The aim is to find the strain along [110] under uniaxial stress at which Ni3Pd (P4/mmm) attains a volume per atom of 12.020 Å³, to within 0.004 Å³. Calculations with PBE in the unnamed plane-wave code provide the answer. Only the settings -3.6, -2.4, -1.2 and 0 % enter the calculations, so the answer must come from among them.

We begin at 0 % and obtain 12.111 Å³. The search now has a value that is too high. Because stretching a crystal usually gives it more volume, it turns to -1.2 %, and this run produces 12.076 Å³. A straight line through the last two runs reaches the target at about -3.1 %. The nearest available setting is -3.6 %, and it gives 12.022 Å³. With this result inside the tolerance, the search concludes.